For NaZnP (P4/nmm), we searched for the strain along [001] under uniaxial stress yielding a mean nearest-neighbour distance of 2.643 Å within 0.003 Å, with each run calculated at the PBEsol level in VASP. Runs can be carried out only at -3, -1.5, 0, +1.5 and +3 %, with no intermediate settings.

The first run, at 0 %, gives 2.637 Å. So far the value is too low. It is known that stretching a crystal usually moves its atoms apart, and the search therefore continues with +3 %, for which we obtain 2.652 Å. The linear estimate based on the last two runs is about +1.2 %, and the closest setting that can be used, +1.5 %, gives 2.651 Å. The target of 2.643 Å lies between the results for the neighbouring settings 0 % and +1.5 %, but neither result is within the tolerance. The closer of the two is 0 %, with 2.637 Å, and a straight line between the two results reaches the target at about +0.6 %.

The table below lists all of the runs described above, in the order in which they were carried out.

| strain (%) | mean nearest-neighbour distance (Å) |
|---|---|
| 0 | 2.637 |
| 3 | 2.652 |
| 1.5 | 2.651 |